# Tuning the volume per atom of Li8GeO6 (P6_3cm) by varying the strain along [1-100] under uniaxial stress

The task is to find the strain along [1-100] under uniaxial stress at which Li8GeO6 (P6_3cm) has a volume per atom of 9.375 Å³, within 0.020 Å³. For this, calculations are made with PET-OMAD-S in UPET. For this question, the settings at which runs can be carried out are 0, +1.5, +3 and +4.5 %, and no others.

At 0 %, the first run gives 9.259 Å³.

A value that is too low has been obtained. As stretching a crystal usually gives it more volume, the next run is made at +1.5 %. This run yields 9.334 Å³.

A linear estimate from the last two runs puts the target at about +2.3 %. Since the nearest setting that can be used is +3 %, the next run is made there. It gives 9.409 Å³.

For the target of 9.375 Å³, the two neighbouring settings +1.5 % and +3 % bracket the value, but each misses it by more than the tolerance. The closest result is therefore taken: 9.409 Å³, obtained with +3 %. A linear estimate places the target at about +2.3 %.